Among 11 crystals of space group R3m that contain nitrogen, one with a basal-plane Drude plasma energy of 3.4 eV, within 0.2 eV, is sought. Candidates are calculated one at a time with PBEsol in VASP.

Values of volume per atom for the candidates, taken from earlier calculations:

```
candidate  volume per atom (Å³)
ZrTaCN                    11.45
Nb3CN                     12.45
TiWN                      11.92
HfTiN2                    13.08
HfSiCN                     9.92
TiMoN                     11.96
HfTiCN                    10.74
ZrNbCN                    11.47
TiMoN2                    11.77
In2AsN                    21.28
WMoN                      11.86
```

For crystals of space group R3m that contain nitrogen, earlier results link a larger volume per atom mostly to a lower basal-plane Drude plasma energy. The search uses this to choose candidates.

1. The first candidate is HfTiCN, with a basal-plane Drude plasma energy of 6.1 eV.
2. Too high. Next is HfTiN2, whose volume per atom is larger at 13.08 Å³, giving 4.5 eV.
3. To bring the value down, In2AsN with a larger volume per atom (21.28 Å³) is calculated next: 2.4 eV.

Search ended without a match after three runs. From the results and the search rule, the wanted crystal should have a volume per atom between 13.08 Å³ and 21.28 Å³, but no untried candidate falls in that range. Closest result: In2AsN, at 2.4 eV.